## Isotropic strain required for a target energy above the undeformed crystal of BaZrO3 (cubic perovskite)

The isotropic strain is sought at which BaZrO3 (cubic perovskite) has an energy above the undeformed crystal of 8.3 meV/atom within 2.0 meV/atom. Each run is a PBE calculation in the unnamed code. The choice of setting is restricted to +0.6, +1.2, +1.8, +2.4 and +3 %.

At +0.6 %, the first result is 2.2 meV/atom. The current value is too low. It is known that the energy rises as the crystal is deformed further, so the search moves to +1.2 % and obtains 8.7 meV/atom. This meets the target within the tolerance, and no further runs are needed.